**Tuning the mean nearest-neighbour distance of GaIn3Sb2As2 (Pmm2) by strain along [010] under uniaxial stress**

Calculations with r2SCAN in VASP are used to find the strain along [010] under uniaxial stress at which the mean nearest-neighbour distance of GaIn3Sb2As2 (Pmm2) comes to 2.6500 Å, to within 0.0004 Å. Calculations are available only at -1, -0.5, 0, +0.5 and +1 %.

The first run, at +1 %, gives 2.6587 Å. Because stretching a crystal usually moves its atoms apart, a value that is too high points to +0.5 % as the next setting. This run gives 2.6569 Å. A straight line through the two most recent results suggests the target near -1.42 %. The closest available setting is at -1 %, and there the value is 2.6500 Å. This satisfies the tolerance. The search therefore ends, having required three runs in total.